Calculations with SevenNet-l3i5 in SevenNet 0.13.0, one candidate at a time, are to find which of 9 crystals that contain bismuth has a shear modulus of 30.58 GPa within 0.80 GPa. Earlier calculations give the mean nearest-neighbour distance of each candidate, as listed in the table below.

```
candidate    structure  mean nearest-neighbour distance (Å)
ScTiRuBiO6          R3                                2.025
Bi4PClO4          C2/m                                2.396
Ba5SrGaBiO2       Pmm2                                2.940
YBi3Se2O4         Amm2                                2.493
CaMg2Bi2         P-3m1                                3.023
Mn2Cu2BiAs        P4mm                                2.678
CoAgBi4         P2_1/c                                2.659
BiSbTe3             Cc                                2.925
GaNi2Bi         Pmc2_1                                2.503
```

Since earlier results for crystals that contain bismuth mostly pair a larger mean nearest-neighbour distance with a lower shear modulus, the search is steered accordingly.

The first candidate is Mn2Cu2BiAs, with a shear modulus of 25.10 GPa. The result is too low, which points to a smaller mean nearest-neighbour distance. The next candidate is therefore YBi3Se2O4, with a mean nearest-neighbour distance of 2.493 Å, and it gives 25.87 GPa. Since the result is too low, Bi4PClO4 is taken next, with its smaller mean nearest-neighbour distance of 2.396 Å. It gives 23.57 GPa. The rule of thumb fails for Bi4PClO4, whose result moved away from the target, so more than the mean nearest-neighbour distance is at work. The search goes on. Since the result is too low, ScTiRuBiO6 is taken next, with its smaller mean nearest-neighbour distance of 2.025 Å. It gives 30.90 GPa. This crystal is therefore the one sought, found after four runs.